Volume per atom as a selection criterion for crystals that contain rubidium

Candidates are drawn from 12 crystals that contain rubidium, and for each in turn the volume per atom is calculated with MACE-MPA-0 in MACE 0.3.16. The aim is a value of 35.324 Å³, within 0.800 Å³.

Each candidate's mean atomic mass, known beforehand, is given in the table below.

| candidate | mean atomic mass (u) |
|---|---|
| Rb2Ti2Cu2PN3 (Fmm2) | 46.68 |
| RbScSiO4 (P6_3) | 31.79 |
| Rb2NaTi2AgO6 (C2) | 41.13 |
| Rb3K3Bi2 (P-6m2) | 98.96 |
| Rb2MnS2 (Ibam) | 58.00 |
| Rb2WCl6 (Fm-3m) | 63.05 |
| RbSmS2 (R-3m) | 74.99 |
| Rb2KTa2NbO9 (P3m1) | 53.92 |
| RbAlGeO4 (P6_3) | 35.58 |
| RbOs2S6 (Fd-3m) | 73.14 |
| RbVBr3 (P6_3/mmc) | 75.22 |
| RbKSeBr6 (P4/nmm) | 75.88 |

Earlier results for crystals that contain rubidium show that those with a higher mean atomic mass mostly have a larger volume per atom. This guides the choice of candidate.

The first calculation, for Rb2NaTi2AgO6, yields 15.905 Å³.

The value lies below the target, so RbKSeBr6, whose mean atomic mass of 75.88 u is higher, is calculated next, giving 35.215 Å³.

This crystal meets the target within the tolerance and is the one sought, found after two runs.